We look for the pressure at which the density of MgAlInO4 (R3m) reaches 4.94 g/cm³, within 0.01 g/cm³, and answer this with PBEsol calculations in Quantum ESPRESSO. We restrict the search to 0, 2, 4 and 6 GPa, since the setup allows runs at these settings only.

Our first run uses 0 GPa and returns 4.89 g/cm³. The current value is too low, and pressure raises the density. The next run therefore uses 2 GPa and returns 4.94 g/cm³. The value is close enough to 4.94 g/cm³, so no further runs follow.